### Search among films that contain germanium for a target ionisation energy

The aim was to find, among 12 films that contain germanium, one whose ionisation energy is 7.9 eV to within 0.1 eV. I used PBE in CP2K and calculated one candidate at a time.

For each candidate, the band gap is already known from earlier calculations. I collect these values in the following table.

| candidate | crystal structure | film | band gap (eV) |
|---|---|---|---|
| Si2GeN4(010) | P2_1/m | 4.4 Å | 0.529 |
| ZnGeN2(100) | Pna2_1 | 5.5 Å | 1.466 |
| MgGeO3(001) | C2/m | 5.7 Å | 1.545 |
| ZrGeO4(010) | Cmmm | 13.5 Å | 1.109 |
| RbKGeF6(11-20) | P3m1 | 8.8 Å | 5.156 |
| SiGeC(11-20) | P3m1 | 10.0 Å | 0.191 |
| Si2GeC(010) | Cm | 6.9 Å | 0.340 |
| Ge3Sn(11-20) | P3m1 | 4.2 Å, H-capped | 2.434 |
| Ge5Sn(100) | C2/m | 12.5 Å, H-capped | 0.149 |
| SiGeN2O(100) | P2_1 | 4.8 Å | 2.656 |
| TiGeO4(010) | Cmmm | 6.5 Å | 1.705 |
| ZrGeTe4(110) | Cmc2_1 | 7.7 Å | 0.391 |

Among films that contain germanium, earlier results show that those with a larger band gap mostly have a higher ionisation energy. I used this to guide the choice.

My first calculation was for Ge5Sn(100). The result is 4.3 eV.

Since the result is too low, the next candidate has a larger band gap. I chose RbKGeF6(11-20) (5.156 eV), which gives 7.9 eV.

This is the crystal sought, with a value that matches 7.9 eV within the tolerance.